The aim is a crystal among 8 crystals of four elements whose bulk modulus is 60 GPa, within 6 GPa. The bulk modulus is obtained with PBEsol in VASP 6.6.1 for one candidate after another. Below is the volume per atom of each candidate, taken from earlier calculations.

```
candidate,structure,volume per atom (Å³)
GaB3SbAs3,Pmm2,16.760
ZrSnSe2S2,C2,29.249
Sc2AlInN4,R3m,10.833
Sr2LiAuO4,P4/mmm,13.723
RbMg4ScAs4,P2/m,23.329
MgZn4CdO6,P2/m,10.275
LaMgBN,P4/nmm,15.402
K2TaVO6,Fm-3m,11.735
```

For crystals of four elements, earlier results link the volume per atom to the bulk modulus: where the volume per atom is larger, the bulk modulus is mostly lower. The choice of candidates follows this.

The first candidate is ZrSnSe2S2, with a bulk modulus of 12 GPa.

Too low, so the search moves to a smaller volume per atom. RbMg4ScAs4, with 23.329 Å³, gives 51 GPa.

This is too low, so a crystal with a smaller volume per atom is next: GaB3SbAs3, at 16.760 Å³. It gives 108 GPa.

Closest result: RbMg4ScAs4, with 51 GPa. According to the results and the search rule, the wanted volume per atom lies between 16.760 Å³ and 23.329 Å³. None of the untried candidates has a value there.